### Matching a wanted effective electron mass within crystals of 5 elements

Among 14 crystals of 5 elements, we seek one whose effective electron mass equals 0.561 mₑ within 0.030 mₑ, evaluating the candidates one after another with PBEsol in SIESTA 5.4.2. The band gap of each candidate is known from earlier calculations and is listed in the following table.

```
candidate       structure  band gap (eV)
Mg2WMoH4O10            P1          3.944
Ba2NaLiPd2H6        P-3m1          1.273
Al2Ga3Sb3AsP           Cm          0.376
ZnHgSiSe2S2            C2          1.181
Ba2CaZr2HfO9         Amm2          3.277
Na2Li2AgBr2Cl3       Imm2          2.987
Na3LiAgBr2Cl3        Imm2          2.839
SnH5CI3N2            Amm2          0.557
KCaHfNbO6           F-43m          2.351
ZnCdSiGeO6             R3          2.441
Ba3SrTaNbO9          P3m1          3.061
Al2Ga2SbAs2P           P2          0.453
K4AgAuSbP              Cm          1.012
HfSi2GeSn2N8           Pm          1.307
```

Earlier results for crystals of 5 elements show that those with a larger band gap mostly have a larger effective electron mass, and this guided the choice of candidates.

For the first candidate, SnH5CI3N2, the calculation gives 0.221 mₑ. The value falls short of the target, so the next candidate has a larger band gap. This is K4AgAuSbP, with 1.012 eV, and it gives 0.304 mₑ. From the last two results, a linear estimate suggests a band gap of about 2.421 eV. Among the remaining crystals, ZnCdSiGeO6 (2.441 eV) lies nearest and gives 0.250 mₑ. The result for ZnCdSiGeO6 moved away from the target, against the rule of thumb, so the band gap is not all that counts. The search continues. With the result too low, the search moves to Na3LiAgBr2Cl3, whose band gap of 2.839 eV is larger, and obtains 0.397 mₑ. Following a linear estimate of about 3.283 eV for the band gap, we choose Ba2CaZr2HfO9, the closest remaining candidate at 3.277 eV, and obtain 0.555 mₑ. This is the crystal that was sought, and the search ends here.